This search varies the pressure for LiI (rock salt). The target is a mean nearest-neighbour distance of 2.981 Å, give or take 0.006 Å. The calculations use PBE in CP2K. The runs are limited to 0, 1, 2 and 3 GPa.

A run at 0 GPa comes first. It gives 3.024 Å. The value so far is too high. We know that pressure usually brings the atoms closer together. This points to 1 GPa as the next setting. It gives 2.978 Å. This is within the tolerance of the target, 2.981 Å. The search ends here, after two runs.